# Si5Ge (P3m1): finding the right strain along [11-20] under uniaxial stress for a target mean nearest-neighbour distance

Here's the question. At what strain along [11-20] under uniaxial stress does the mean nearest-neighbour distance of Si5Ge (P3m1) reach 2.3431 Å, within 0.0004 Å? We answer it with LDA calculations in CP2K. Runs are possible at -2.4, -1.2, 0, +1.2 and +2.4 %. That's the full list.

Start with -1.2 %. It comes out at 2.3319 Å.

Our value is too low. Because stretching a crystal usually moves its atoms apart, the next step is 0 %. It gives 2.3415 Å.

Good direction. Not enough, though. We push on to +1.2 % and get 2.3422 Å.

Put a straight line through those two points. The target sits at roughly +2.7 %. We run +2.4 %, the nearest setting, and get 2.3433 Å.

That is within the tolerance. We stop here.